The task is to find, among 9 crystals of four elements, a crystal with an elastic constant C11 of 75.8 GPa within 8.0 GPa. We calculate one candidate after another with PET-MAD-S 1.6, using UPET 0.3.1.

Earlier calculations supply the mean nearest-neighbour distance for all candidates, and I list them here.

| candidate | mean nearest-neighbour distance (Å) |
|---|---|
| Zn3CdTe2Se2 (P3m1) | 2.56 |
| AuPd2SnSb (P3m1) | 2.71 |
| Hf2Nb2VC5 (R3m) | 2.22 |
| Sn2Pb3SeS4 (R3m) | 2.96 |
| TiGaAgPd (F-43m) | 2.73 |
| Ga2InAsP2 (P3m1) | 2.43 |
| Ga4SbAsP4 (R3m) | 2.40 |
| NaYTeSe (R3m) | 2.98 |
| Zn2GaPN4 (I-4) | 1.79 |

The choice follows a trend from earlier results. In crystals of four elements, the elastic constant C11 is mostly lower when the mean nearest-neighbour distance is larger.

We start with TiGaAgPd, whose elastic constant C11 comes out at 127.5 GPa. Since the last value is too high, the next candidate is Sn2Pb3SeS4, with a larger mean nearest-neighbour distance of 2.96 Å. We obtain 87.4 GPa. Because the result is too high, we move to a larger mean nearest-neighbour distance and choose NaYTeSe (2.98 Å). Its result is 75.4 GPa. That is close enough to 75.8 GPa, and the search ends with this crystal.